Finding the biaxial strain in the (001) plane that gives Mg2ZnCl6 (C2/m) a target minimum direct gap

At which biaxial strain in the (001) plane does the minimum direct gap of Mg2ZnCl6 (C2/m) reach 6.260 eV, within 0.030 eV? This is answered here by calculations with HSE06@PBE in GPAW. All geometries had been relaxed with PBE+D3(BJ) prior to the calculations reported here. For reference, the available settings are -2, -1, 0, +1 and +2 %, and no others.

The search starts at +1 %, with a result of 6.045 eV. This is too low. One run does not show which way to go, so a second run is made at 0 %. It gives 6.182 eV.

The last two points define a straight line that meets the target at about −0.6 %. At −1 %, the closest available setting, the value is 6.319 eV. Neither −1 % nor 0 % gives a result within the tolerance, although the target of 6.260 eV lies between them and they are neighbours. The closer of the two is −1 %, at 6.319 eV. Linear interpolation puts the target at about −0.6 %.